I wanted to find the biaxial strain in the (0001) plane at which MoSeS (P-6m2) had a minimum direct gap of 1.09 eV, to within 0.02 eV, and ran LDA calculations in FLEUR MaX-R8.1 to find it. The crystal structures had been relaxed with PBE+D3(BJ) before these calculations. The calculations could only be run at -2.4, -1.6, -0.8 and 0 %.

The starting point was 0 %, and the run there gave 0.89 eV.

The result from the first run, made at an end setting, was too low. Because no setting existed past that end, the search could only continue in one direction, and −0.8 % gave 0.99 eV.

Drawing a straight line through the last two results put the target at roughly −1.60 %, so I ran the closest available setting, −1.6 %. It gave 1.10 eV.

Since that was close enough to 1.09 eV, no further runs were needed.